The goal is a mean nearest-neighbour distance of 2.47 Å, within 0.01 Å, for InP (zinc blende). The setting to adjust is the pressure, and each run uses WC in GPAW 26.7.0. Runs can only be set up at the following settings: 0, 2, 4 and 6 GPa.

A first calculation at 0 GPa yields 2.54 Å. So far the result is too high, and it is known that pressure usually brings the atoms closer together. The search therefore continues with 4 GPa and obtains 2.50 Å. Drawing a straight line through the last two results gives an estimate of about 7.0 GPa. We run at 6 GPa, the nearest available setting, and get 2.48 Å. With this, the result is within the tolerance and we stop after three runs.

For reference, here are the runs just described, listed in the order in which they were done.

```json
[
  {"pressure (GPa)": 0, "mean nearest-neighbour distance (Å)": 2.54},
  {"pressure (GPa)": 4, "mean nearest-neighbour distance (Å)": 2.50},
  {"pressure (GPa)": 6, "mean nearest-neighbour distance (Å)": 2.48}
]
```